Among 13 crystals of two elements, we calculate the mean nearest-neighbour distance of one candidate at a time with RPBE+D3 in VASP, looking for one within 0.0400 Å of 2.3897 Å.

To guide the search, the mean atomic mass of each candidate is listed below:

\begin{tabular}{lr}
\hline
candidate & mean atomic mass (u) \\
\hline
LiI (NiAs type) & 67 \\
CdS (wurtzite) & 72 \\
GaN (zinc blende) & 42 \\
LiCl (NiAs type) & 21 \\
AlN (wurtzite) & 20 \\
LiBr (NiAs type) & 43 \\
GeS2 (Pa-3) & 46 \\
HgSe (zinc blende) & 140 \\
GaBi (zinc blende) & 139 \\
HgS (zinc blende) & 116 \\
GaP (zinc blende) & 50 \\
Li2Se (antifluorite) & 31 \\
SiO2 (rutile) & 20 \\
\hline
\end{tabular}

Among crystals of two elements, a higher mean atomic mass has mostly gone together with a larger mean nearest-neighbour distance in earlier results. That helps decide which candidate to try. We start with HgS, which comes out at 2.5763 Å. The result is above the target, so we turn to a crystal with a lower mean atomic mass, namely CdS (72 u), which gives 2.5507 Å. The value lies above the target. A crystal with a lower mean atomic mass should help, so GaP (50 u) is next, giving 2.3741 Å. This is the crystal we were looking for.